The task is to determine at which shear strain between [1-100] and [11-20] the minimum direct gap of GaN (wurtzite) comes to 1.75 eV within 0.01 eV. Each run is a PBEsol+D4 calculation in the unnamed code. Runs are available only at 0, +2.25, +4.5 and +6.75 %, and no intermediate settings may be used.

We begin at 0 % and obtain 1.99 eV. With the first setting taken from one end of the range, the value it gives is too high, and so the search can only continue in one direction. Moving on to +4.5 %, we obtain 1.84 eV.

Drawing a straight line through the last two results, we expect the target near +7.2 %. We therefore run at +6.75 %, the closest setting available, and obtain 1.75 eV. Since this is close enough to the target of 1.75 eV, no further runs are needed.